# A crystal with a wanted density among crystals of two elements

We are given 12 crystals of two elements and need one with a density of 3.49 g/cm³, to within 0.40 g/cm³. Candidates are calculated one by one using PET-OMat-S in UPET 0.3.1.

We start from the mean atomic mass, which is known for all candidates:

```
candidate            mean atomic mass (u)
Ge11Sn5 (Pm)                           87
Ni4Pd (C2/m)                           68
Zr2Fe (I4/mcm)                         79
CoNi3 (Cmmm)                           59
MgZn2 (Cmcm)                           52
AgAu4 (R-3m)                          179
ScN (zinc blende)                      29
CoAg (P4/nmm)                          83
Cu2Au (cubic Laves)                   108
ScN (P6_3/mmc)                         29
AlIn3 (P-6m2)                          93
ZrTi2 (I4/mmm)                         62
```

Here we rely on earlier results for crystals of two elements, in which a higher mean atomic mass mostly goes together with a higher density.

For AgAu4, the first candidate, the result is 16.62 g/cm³.

Too high, then. Next is CoNi3, whose mean atomic mass of 59 u is lower, and it yields 9.05 g/cm³.

To bring the value down, ScN (zinc blende) is calculated (mean atomic mass 29 u, lower): 3.34 g/cm³.

With this crystal the search ends after three runs.